Which of 13 crystals that contain magnesium has a band gap of 1.1 eV, within 0.2 eV? The band gap is calculated with HSE06 in the unnamed code, one candidate at a time.

Earlier calculations give the mean nearest-neighbour distance of each candidate:

| candidate | structure | mean nearest-neighbour distance (Å) |
|---|---|---|
| MgZn2P2 | P-3m1 | 2.49 |
| BaMgIn3 | I-4m2 | 3.08 |
| MgZrTiO5 | Cmc2_1 | 1.94 |
| MgCd2Se3 | Cc | 2.60 |
| MgZn3Se4 | Pm | 2.48 |
| MgTi2O5 | Cmcm | 1.88 |
| MgCdPb2N4 | I-4 | 2.14 |
| Ba4MgO5 | I4/m | 2.42 |
| MgHgTe2 | P3m1 | 2.81 |
| BaMg2As2 | P-3m1 | 2.83 |
| Mg2Cd2TeS3 | Cm | 2.52 |
| Mg3CdSe4 | P-43m | 2.59 |
| Mg2Zn2HgSe5 | I-4m2 | 2.53 |

The choice is guided by earlier results for crystals that contain magnesium: where the mean nearest-neighbour distance is larger, the band gap is mostly smaller.

Starting with Mg2Zn2HgSe5 gives 1.9 eV.

Above the target. MgHgTe2 has a larger mean nearest-neighbour distance, 2.81 Å, and gives 1.0 eV.

This is the crystal that was looked for, so the search ends.